### Adjustment of biaxial strain in the (001) plane to reach the required volume per atom of Zn3SiO5 (P4/nmm)

At which biaxial strain in the (001) plane does the volume per atom of Zn3SiO5 (P4/nmm) come to 11.02 Å³, within 0.01 Å³? Calculations with PBE in VASP answer this. Calculations can be carried out for -1, -0.5, 0, +0.5 and +1 % only, and at no other setting.

Starting at 0 %, the calculation gives 11.00 Å³.

Stretching a crystal usually gives it more volume. With the value too low, this points to +1 % as the next setting. Result: 11.11 Å³.

Between 0 % and +1 % the result crosses the target. The run at +0.5 % gives 11.05 Å³.

The results for the adjacent settings 0 % and +0.5 % enclose 11.02 Å³, yet each lies outside the tolerance. The closest result belongs to 0 % and amounts to 11.00 Å³. Joining the two results by a straight line gives an estimate of about +0.20 % for the target.